This section describes a search for the share of Y replaced by Ni at which the calculated volume per atom of YAl (CsCl type) equals 11.500 Å³ within 0.500 Å³. All runs used PET-OMAD-S as implemented in UPET. Runs are available at 0, 25, 50, 75 and 100 % and at no other settings.

At 50 %, the calculated value is 17.215 Å³. The value exceeds the target. To establish the direction of change, we ran a second calculation at 75 %, which yields 14.771 Å³. The previous step fell short of the target while moving the right way. The next setting, 100 %, gives 11.735 Å³. This lies within the tolerance, and the search ends here.